Goal: the pressure at which the minimum optical phonon frequency of Al2PN (P3m1) reaches 138 cm⁻¹, within 1 cm⁻¹. Calculations use PBE+D3 in VASP. The choice is limited to 0, 5, 10 and 15 GPa. Runs at other settings are not possible.

First setting 0 GPa. The value comes out as 148 cm⁻¹. Run one was at an extreme setting. The value was above the target. Only one direction is left to search. 5 GPa was tried next. Result: 145 cm⁻¹. The last two points on a straight line give about 16.7 GPa for the target. The run goes to 15 GPa, the nearest option, and gives 138 cm⁻¹. The value is within the tolerance. The target was 138 cm⁻¹. Runs made: three runs.

Below is the full list of runs, kept in the order they were made.

| pressure (GPa) | min. optical phonon at Γ (cm⁻¹) |
|---|---|
| 0 | 148 |
| 5 | 145 |
| 15 | 138 |